The aim is to find the share of Br replaced by Cl at which the mean nearest-neighbour distance of Cd3Br4F2 (I4/mmm) reaches 2.367 Å, within 0.004 Å. This is determined by a series of PBEsol calculations in the unnamed plane-wave code. Within this study, a crystal can be evaluated at 0, 25, 50, 75 and 100 % only.

The initial setting is 100 %. This gives 2.330 Å. The first run lay at the limit of the available settings, and its value is too low. Of the settings left, 50 % is taken next. The result is 2.366 Å. This value satisfies the tolerance, and the search therefore ends.